**Screening crystals that contain carbon for a target transverse speed of sound**

Among 15 crystals that contain carbon, one with a transverse speed of sound within 0.200 km/s of 3.391 km/s is sought. Calculations are performed with PET-OMAD-S in UPET for a single candidate at a time. As a basis for the selection, the table lists the previously known mean atomic mass of each candidate.

| candidate | structure | mean atomic mass (u) |
|---|---|---|
| GeC7 | P-43m | 19.6 |
| TiNbC2 | P2/m | 41.2 |
| Ta3Al2Si2C3 | R3m | 68.9 |
| Hf4CN2 | Cmme | 107.7 |
| Si2SnC | Cm | 46.7 |
| LaNi2B2C | I4/mmm | 48.3 |
| ZrNb3C4 | Pm-3m | 52.2 |
| GaB12C2 | R-3m | 14.9 |
| Si4SnC5 | I-4m2 | 29.1 |
| Zr3Hf3Al6C10 | P-3m1 | 49.6 |
| Hf6CN3 | Pm | 112.5 |
| TiSi3C4 | Amm2 | 22.5 |
| VGaC2 | Cm | 36.2 |
| Si7C | Amm2 | 26.1 |
| Nb6C5N | P-31m | 52.6 |

Since earlier results for crystals that contain carbon show a lower transverse speed of sound mostly where the mean atomic mass is higher, the candidates are chosen with this in view.

Nb6C5N is calculated first. Its transverse speed of sound is 4.303 km/s. Since the result is too high, the search moves to a higher mean atomic mass. The candidate Ta3Al2Si2C3, whose mean atomic mass is 68.9 u, gives 3.269 km/s. This crystal therefore meets the target of 3.391 km/s, and the search concludes after two runs.